# Finding the biaxial strain in the (100) plane for a target in-plane stress in Al2Ru (Fddd)

The question is at which biaxial strain in the (100) plane the in-plane stress of Al2Ru (Fddd) reaches -3.183 GPa, within 0.400 GPa. Calculations with MACE-MPA-0 in MACE 0.3.16 answer it. The only settings that can be computed are -1, -0.5, +0.5 and +1 %.

A first calculation at +0.5 % yields 1.843 GPa. The current value is too high. From physics, more stretching needs more tensile stress. The search therefore moves to -1 %. This run gives -3.985 GPa. The results at -1 % and +0.5 % bracket the target. So -0.5 %, between these two, is tried next. It gives -1.942 GPa. The settings -1 % and -0.5 % are neighbours. The target of -3.183 GPa lies between their results. Neither result is within the tolerance. The closer one comes from -1 %, with -3.985 GPa. A straight line between the two results reaches the target at about -0.80 %.